## Determination of the pressure at which MgB2 (P6/mmm) attains a specified mean nearest-neighbour distance

At which pressure does the mean nearest-neighbour distance of MgB2 (P6/mmm) come to 1.9832 Å, to within 0.0020 Å? This is answered here by PBE calculations using VASP. Only the settings 0, 3, 6 and 9 GPa can be used for runs.

A first calculation is made at 0 GPa, with the result 2.0167 Å. So far the value is too high. It is known that pressure usually brings the atoms closer together, and the search is therefore moved to 6 GPa, where 1.9930 Å results. A straight line through the last two runs reaches the target at about 8.5 GPa. The nearest available setting, 9 GPa, gives 1.9823 Å. The result agrees with the target, 1.9832 Å, to within the tolerance. The search is therefore stopped.